Task: find the share of Te replaced by Se at which the density of MgGa2Te4 (I-4) reaches 4.384 g/cm³, within 0.020 g/cm³. Calculations with MS1 in VASP answer this. At 0, 25, 50, 75 and 100 % a run is possible, and at no other setting.

The first run, at 25 %, gives 4.749 g/cm³. Too high so far. With a single point the direction is unknown, so 50 % is tried next, giving 4.633 g/cm³. Going the same way, the search continues at 75 %. Result: 4.503 g/cm³. The last two results, joined by a straight line, point to about 98 %. At 100 %, the closest setting, the value is 4.385 g/cm³. Here the search ends, since the result is within the tolerance.